Which pressure brings the lattice parameter b of Sb4Te3S3 (C2/m) to 4.0534 Å, within 0.0030 Å, can be answered with PBE+D3(BJ) calculations in CP2K, and that is what was done here. Runs are only possible at 0, 1, 2 and 3 GPa, so the answer has to come from one of those settings.

At 0 GPa, the first result is 4.0990 Å. Because pressure usually shortens the lattice parameters, a result that is too high points toward 1 GPa. Running that setting gives 4.0765 Å. From a straight line through the last two runs, the target should be met at around 2.0 GPa. The closest setting is 2 GPa, and it gives 4.0549 Å. That is within the tolerance of the target, so the search stops here.